The question is which of 10 crystals of two elements reaches a density of states near the Fermi level of 0.500 states/eV per atom, with a tolerance of 0.040 states/eV per atom. Candidates are calculated individually with vdW-DF-C09 in SIESTA 5.4.2. Geometries come from a prior relaxation with r2SCAN.

The candidates and their known mean atomic mass are as follows.

```
candidate          mean atomic mass (u)
NiIr2 (CdI2 type)                147.71
NbPd3 (I4/mmm)                   103.04
Ta3Au (Pm-3n)                    184.95
Zr3C2 (P6_3/mmc)                  59.54
TiSi (Pnma)                       37.98
Zn5Au (P-62m)                     87.31
Sb3Te2 (R-3m)                    124.10
Lu3N2 (R-3m)                     110.58
V8Au (I4/mmm)                     67.17
Ag3Sn (Pmmn)                     110.58
```

In earlier results for crystals of two elements, the mean atomic mass and the density of states near the Fermi level mostly rise together: a higher mean atomic mass comes with a higher density of states near the Fermi level. This is used to select candidates. The first calculation, for Ta3Au, yields a density of states near the Fermi level of 1.409 states/eV per atom. Since the value is above the target, a crystal with a lower mean atomic mass is chosen next. This is NbPd3 (103.04 u), which gives 0.488 states/eV per atom. This crystal is the one that was looked for, and the search ends here.